I want to find, among 14 elemental crystals, one with a transverse speed of sound of 3.549 km/s, within 0.400 km/s. I compute the candidates one after another with rev-vdW-DF2 in CP2K. From earlier calculations I already have the volume per atom for every candidate:

```
candidate	volume per atom (Å³)
C (Ia-3)	5.646
Hf (fcc)	22.190
Ti (P6/mmm)	16.788
Sr (hcp)	55.367
Ti (fcc)	17.025
Nb (bcc)	18.022
Tc (fcc)	14.372
Ta (bcc)	17.983
C (diamond)	5.717
Au (fcc)	17.546
Sr (C2/m)	55.110
Pd (fcc)	15.149
Al (fcc)	16.578
Pt (fcc)	15.472
```

In earlier results for elemental crystals, the ones with a larger volume per atom have mostly shown a lower transverse speed of sound. This guides which candidate I try next. For the first candidate, Ti (fcc), the result is 2.720 km/s. Since the result falls short of the target, I choose Tc, with a smaller volume per atom of 14.372 Å³. It yields 3.564 km/s. The calculation for Tc gives 3.564 km/s, which meets the target of 3.549 km/s. The search is finished after two runs.